This search goes through 8 crystals of three elements to find one with an effective electron mass of 0.21 mₑ within 0.03 mₑ. Candidates are calculated one by one using rSCAN in Quantum ESPRESSO. Before running these calculations, we relaxed all structures with r2SCAN.

The table below lists the minimum direct gap of each candidate, taken from earlier calculations.

```
candidate          minimum direct gap (eV)
RbAgCl2 (P-3m1)                       3.08
KAgCl2 (P-3m1)                        3.19
CsNbO3 (Amm2)                         4.73
KNbO3 (R3m)                           3.63
Al5BN6 (P3m1)                         4.47
LaScO3 (P3m1)                         4.23
NaLiS2 (P6_3/mmc)                     1.67
Zr3HfS8 (Amm2)                        1.23
```

We can use a trend from earlier results here. For crystals of three elements, those with a larger minimum direct gap mostly also have a larger effective electron mass. For Al5BN6, the first crystal we try, the result is 0.34 mₑ. That is too high, so we move to a crystal with a smaller minimum direct gap: LaScO3, at 4.23 eV. It gives 0.99 mₑ. The result for LaScO3 breaks the rule of thumb, a reminder that the minimum direct gap is not the only factor. The search continues. To bring the result down, we choose NaLiS2, whose minimum direct gap of 1.67 eV is smaller. Its result is 0.67 mₑ. Since the result is too high, the next candidate should have a smaller minimum direct gap. We take Zr3HfS8 (1.23 eV) and get 0.23 mₑ. This crystal meets the target of 0.21 mₑ within the tolerance, so we stop after four runs.